Tuning the volume per atom of Co3Ni2Si10 (R-3m) by strain along [1-100] under uniaxial stress

Co3Ni2Si10 (R-3m), volume per atom. Want 12.859 Å³, within 0.006 Å³. Will scan strain along [1-100] under uniaxial stress. PET-OMat-S calculations in UPET 0.3.1. Settings are limited to -3, -2, -1 and 0 %. Other values cannot be run.

At 0 % the value is 12.938 Å³. The result is too high. From physics, stretching a crystal usually gives it more volume. So the search goes to −1 %. It gives 12.898 Å³. By a straight line through the last two points, the target lies at about −2.0 %. The run at −2 %, the closest setting available, gives 12.859 Å³. Close enough to 12.859 Å³. Search done after three runs.